## Zr10SiSb6As (P-31m): volume per atom against strain along [0001] under uniaxial stress

The task is to determine the strain along [0001] under uniaxial stress that brings the volume per atom of Zr10SiSb6As (P-31m) to 21.580 Å³, allowing a deviation of 0.010 Å³. Each run is a SevenNet-0 calculation in SevenNet 0.13.0. Consider only -1, 0, +1 and +2 %, since runs at any other setting are not possible here.

At 0 %, the calculation yields 21.396 Å³. The value so far is too low. Since stretching a crystal usually gives it more volume, the next setting is +1 %. It gives 21.485 Å³. A linear estimate based on the last two runs gives about +2.1 %. At +2 %, the nearest available setting, the result is 21.575 Å³. The value is accepted. In total, three runs were made.

The runs described above are listed below in the order in which they were made.

```
strain (%),volume per atom (Å³)
0,21.396
1,21.485
2,21.575
```